The aim is to find the biaxial strain in the (001) plane at which Ba2ZrTiO6 (Pmm2) has a density of 6.036 g/cm³, to within 0.010 g/cm³. Runs are made with SevenNet-0+D3(BJ) in SevenNet 0.13.0. Only the following settings can be run: -3, -2, -1 and 0 %.

A first calculation at 0 % gives 5.950 g/cm³.

So far the result is too low. From physics we know that stretching a crystal usually lowers its density. Following that, the next run is at -1 %, which gives 6.017 g/cm³.

The last step went the right way but not far enough, so the next run is at -2 %, further on. It gives 6.070 g/cm³.

No available setting meets the tolerance. The target 6.036 g/cm³ falls between the results of the neighbouring settings -2 % and -1 %. Of these, -1 % comes closest, at 6.017 g/cm³. Drawing a straight line between the two results, the target would be reached at about -1.4 %.

The table below lists all runs described above, in the order in which they were made.

| strain (%) | density (g/cm³) |
|---|---|
| 0 | 5.950 |
| -1 | 6.017 |
| -2 | 6.070 |